The task is to pick out, from 14 crystals of space group I4/mmm that contain oxygen, one that has a density of 7.722 g/cm³ within 0.200 g/cm³. We calculate the density for a single candidate at a time with r2SCAN, run in VASP 6.6.1. The following table lists the candidates together with their mean atomic mass, which is already known.

| candidate | mean atomic mass (u) |
|---|---|
| La2PdO4 | 64.0 |
| Ba2MoO4 | 62.1 |
| Zr2GeO6 | 39.0 |
| P2SeO2 | 34.6 |
| Hf2Pb3O7 | 90.9 |
| Ca4As2O | 46.6 |
| Sc2SeO2 | 40.2 |
| Ca4Sb2O | 60.0 |
| La2Ag2Si3O10 | 43.4 |
| W2S5O | 68.0 |
| Hf2N2O | 80.2 |
| Bi2TeO2 | 115.5 |
| Ca4P2O | 34.0 |
| Ca4Bi2O | 84.9 |

We can let earlier results guide the search. Among crystals of space group I4/mmm that contain oxygen, those with a higher mean atomic mass have mostly also shown a higher density. For Ca4P2O, the first candidate, the result is 2.598 g/cm³. To bring the value up toward the target, we pick a crystal with a higher mean atomic mass, namely Hf2Pb3O7 with 90.9 u. It yields 10.197 g/cm³. From a linear estimate based on the last two results, the target lies at a mean atomic mass of about 72.4 u. Among those left, W2S5O is nearest (68.0 u) and gives 4.921 g/cm³. Estimate by straight line: mean atomic mass ≈ 80.2 u. Next Hf2N2O (80.2 u): 7.765 g/cm³. Since this result falls within the tolerance, we have found the crystal that matches 7.722 g/cm³, after four runs.